At what strain along [100] under uniaxial stress does Y2Sc2AlN5 (Cm) have a density of 5.019 g/cm³, within 0.006 g/cm³? This is determined by calculation, using PBEsol in VASP 6.6.1. For this study, calculations are possible at -3.6, -2.4, -1.2 and 0 % and at no other setting.

At 0 % the result is 5.006 g/cm³. It is known that stretching a crystal usually lowers its density. As the present value is too low, the next run uses −1.2 %, which returns 5.036 g/cm³. No available setting is acceptable. The results for −1.2 % and 0 %, adjacent in the range, lie either side of the target of 5.019 g/cm³ but both outside tolerance. 0 % gives the nearer value, 5.006 g/cm³, and linear interpolation suggests about −0.5 %.